Here we look for a crystal among 10 crystals of space group R32 with a minimum direct gap of 3.9 eV, within 0.2 eV, calculating the minimum direct gap with PBEsol in Quantum ESPRESSO candidate by candidate.

From earlier calculations, the candidates have the following values of mean nearest-neighbour distance.

```
candidate   mean nearest-neighbour distance (Å)
RbBe2BO3F2                                1.609
KMg2BO3F2                                 1.762
BaAl2SnO6                                 1.999
LaYAl2O6                                  1.984
LaSc3B4O12                                1.535
MgGeO3                                    1.931
YAl2InO6                                  1.944
SrTiAl2O6                                 1.905
LaYAl2S6                                  2.450
LaYAl2Se6                                 2.588
```

For crystals of space group R32, earlier results point to a simple pattern: the mean nearest-neighbour distance and the minimum direct gap tend to move in opposite directions. A larger mean nearest-neighbour distance mostly means a smaller minimum direct gap, and the choice follows from that.

First up is RbBe2BO3F2, with a result of 6.1 eV. Since the result is above the target, a crystal with a larger mean nearest-neighbour distance comes next. LaYAl2O6, at 1.984 Å, gives 4.6 eV. That is too high, so the next candidate has a larger mean nearest-neighbour distance: BaAl2SnO6, with 1.999 Å. It gives 0.3 eV. Here the search comes to an end. Going by the rule that guided it and the results in hand, the crystal being sought would have a mean nearest-neighbour distance between 1.984 Å and 1.999 Å. None of the candidates still untried falls there. For reference, the closest result was 4.6 eV, obtained for LaYAl2O6.